### Selecting from crystals that contain zinc by target minimum direct gap

One candidate at a time, the minimum direct gap of 13 crystals that contain zinc is calculated with r2SCAN in Quantum ESPRESSO 7.5 until one comes to 3.21 eV within 0.10 eV. The crystal structures had been relaxed beforehand with PBEsol.

Each candidate's mean atomic mass is known in advance:

| candidate | structure | mean atomic mass (u) |
|---|---|---|
| K2ZnC2O6 | R-3m | 23.96 |
| CaZn2CdO4 | Amm2 | 43.41 |
| LiZnP | half-Heusler | 34.43 |
| ZnSiS3 | Cc | 37.93 |
| CaZn2Cd3S6 | P3m1 | 58.37 |
| ZnF2 | rutile | 34.46 |
| SrZnO2 | Pnma | 46.25 |
| Zn5CdS6 | P3m1 | 52.64 |
| Zn3P2 | P4_2/nmc | 51.62 |
| MgZnO2 | R3m | 30.42 |
| CdZnS2 | P-4m2 | 60.48 |
| KLiZnS2 | I-4m2 | 35.11 |
| Mg3ZnO4 | Cmmm | 25.29 |

Earlier results for crystals that contain zinc show that those with a higher mean atomic mass mostly have a smaller minimum direct gap, which guides the choice.

Candidate one is Zn5CdS6: 2.18 eV.

Too low, so the search moves to a lower mean atomic mass and takes CaZn2CdO4, with 43.41 u. The result is 1.23 eV.

Against the rule of thumb, CaZn2CdO4 lands further from the target. The mean atomic mass alone does not decide the outcome, and the search goes on. As the value is below the target, K2ZnC2O6 is chosen next for its lower mean atomic mass of 23.96 u. It yields 3.68 eV.

Drawing a straight line through the last two points gives a mean atomic mass of roughly 27.69 u. Nearest among the rest is Mg3ZnO4 (25.29 u), yielding 4.20 eV.

The result for Mg3ZnO4 moved away from the target, against the rule of thumb, so the mean atomic mass is not all that counts. The search continues. As the value is above the target, KLiZnS2 is chosen next for its higher mean atomic mass of 35.11 u. It yields 3.18 eV.

The result is close enough to the target, and the search among crystals stops here.